Worked exercise: using r2SCAN in VASP, determine the share of Zn replaced by Mg for which the density of ZnO (rock salt) equals 6.848 g/cm³ to within 0.200 g/cm³. Only the settings 0, 25, 50, 75 and 100 % can be computed. Intermediate values are not available.

The first run, at 75 %, gives 4.475 g/cm³. The value is below the target. One run alone does not show the direction to move in, so we try 50 % next and obtain 5.300 g/cm³. A linear estimate from the last two runs puts the target at roughly 3 %. The nearest setting we can use is 0 %, and there the result is 6.914 g/cm³. This is within the tolerance, so the search stops here.